The task: find one of 12 crystals of space group Pm-3m whose Debye temperature is 675.89 K, within 20.00 K. We calculate candidates one by one with LDA in GPAW. Earlier calculations give the mean nearest-neighbour distance of each candidate. The table lists them.

| candidate | mean nearest-neighbour distance (Å) |
|---|---|
| CaB6 | 1.84 |
| Hg3PbF8 | 2.39 |
| Hf3NbC4 | 2.27 |
| Sc3InC | 2.41 |
| Mg3CdO4 | 2.17 |
| Sc4SbAs3 | 2.73 |
| Ca3SbN | 2.57 |
| Ca3BiN | 2.59 |
| LaB6 | 1.83 |
| LaSc3P4 | 2.71 |
| Sc4Sb3As | 2.83 |
| Mg3PbS4 | 2.69 |

For crystals of space group Pm-3m, earlier results link the two properties: when the mean nearest-neighbour distance is larger, the Debye temperature is mostly lower. We choose candidates with this in mind.

The first candidate is Ca3SbN. Its Debye temperature comes out as 446.76 K.

The value falls short. We choose Mg3CdO4, whose mean nearest-neighbour distance of 2.17 Å is smaller. The calculation yields 663.34 K.

This is within the tolerance of the target, and the search stops after two runs.